Among 12 crystals that contain sulfur, we looked for a density of 2.6 g/cm³ to within 0.2 g/cm³, calculating one candidate at a time with PBEsol in VASP 6.6.1. The table below gives the known mean atomic mass of each candidate.

| candidate | mean atomic mass (u) |
|---|---|
| ScInS2 (R3m) | 55.97 |
| Mg2CdHgSeS3 (Amm2) | 67.10 |
| In4Cu4Se7S (Imm2) | 81.15 |
| Sn5PbSe2S4 (Amm2) | 90.58 |
| PdMoS4 (Imma) | 55.10 |
| Lu2CuS4 (I4/mmm) | 77.39 |
| CaAl2S4 (spinel) | 31.75 |
| Rb2S3N2O3 (Pm) | 34.31 |
| Ta5NbCo2S12 (P321) | 75.01 |
| Mg5HgSe5S (Cm) | 62.42 |
| ScAgSeS (Cc) | 65.96 |
| ScSbTe2S (Pm) | 90.80 |

The choice followed earlier results for crystals that contain sulfur, in which a higher mean atomic mass was mostly accompanied by a higher density.

The search began with Sn5PbSe2S4. Its density was 6.0 g/cm³.

The value was above the target. We moved to a lower mean atomic mass and took PdMoS4 (55.10 u), which gave 4.8 g/cm³.

This was too high, so a crystal with a lower mean atomic mass came next: CaAl2S4, whose mean atomic mass is 31.75 u. It gave 2.5 g/cm³.

This crystal met 2.6 g/cm³, which ended the search after three runs.